### Searching among crystals that contain nitrogen for a crystal with a target band gap

Target: a band gap of 2.610 eV, within 0.100 eV, among 12 crystals that contain nitrogen. Method: TPSS in VASP 6.6.1, one candidate per run. The geometries come from a prior relaxation with PBEsol, a method other than the one used for the properties.

As a guide, the mean atomic mass of each candidate, already known, is listed in the following table.

```json
[
  {"candidate": "Sc2AlBN4 (P3m1)", "mean atomic mass (u)": 22.97},
  {"candidate": "ZrNF (P-43m)", "mean atomic mass (u)": 41.41},
  {"candidate": "InBPN (Cm)", "mean atomic mass (u)": 42.65},
  {"candidate": "Mg2SiSnN4 (I-4)", "mean atomic mass (u)": 31.43},
  {"candidate": "Sc4GaInN6 (Cm)", "mean atomic mass (u)": 37.37},
  {"candidate": "AlGaAsN (Cm)", "mean atomic mass (u)": 46.41},
  {"candidate": "Ga2InN3 (P3m1)", "mean atomic mass (u)": 49.38},
  {"candidate": "Y2ScGaN4 (R3m)", "mean atomic mass (u)": 43.56},
  {"candidate": "ZrHf2C2N (I4mm)", "mean atomic mass (u)": 81.04},
  {"candidate": "ZrTaNb4N6 (P3m1)", "mean atomic mass (u)": 60.65},
  {"candidate": "AlGa7N8 (P3m1)", "mean atomic mass (u)": 39.19},
  {"candidate": "MoN (P-62m)", "mean atomic mass (u)": 54.98}
]
```

The choice of candidates is guided by a trend seen in earlier results for crystals that contain nitrogen: where the mean atomic mass is higher, the band gap is mostly smaller.

Candidate 1 is InBPN, giving 0.000 eV.

The value is too low, so the search turns to a lower mean atomic mass: Sc2AlBN4, at 22.97 u, gives 2.671 eV.

With this the search is complete. This crystal meets the target of 2.610 eV within the tolerance.